The aim was to find the pressure that brings the minimum direct gap of BaSn2PbO6 (Pmm2) to 2.01 eV, within 0.06 eV. I calculated it with PBE in VASP. My runs can be set up at 0, 4, 8 and 16 GPa and nowhere else.

My first run was at 0 GPa, and the result is 1.31 eV. The first run was at an extreme setting and gave a value that was too low. Only settings on one side of it remain, so I continued with 8 GPa, which gives 1.98 eV. The result meets the target of 2.01 eV within the tolerance, so the search ends after two runs.